# Notes on strain along [001] under uniaxial stress and the target band gap of Y2ScIn3N6 (C2)

Goal for Y2ScIn3N6 (C2): find the strain along [001] under uniaxial stress that gives a band gap of 2.410 eV, to within 0.006 eV. Runs are done in GPAW at the GLLB-SC level. Geometries come from an earlier relaxation with r2SCAN. We can set up runs at 0, +0.8, +1.6 and +2.4 % and at no other setting.

Run 1, at 0 %, yields 2.442 eV.

Too high on the first run, which already used an extreme setting. The remaining choices all lie on one side. Trying +0.8 %: 2.413 eV.

That is within the tolerance of the target, so the search stops here.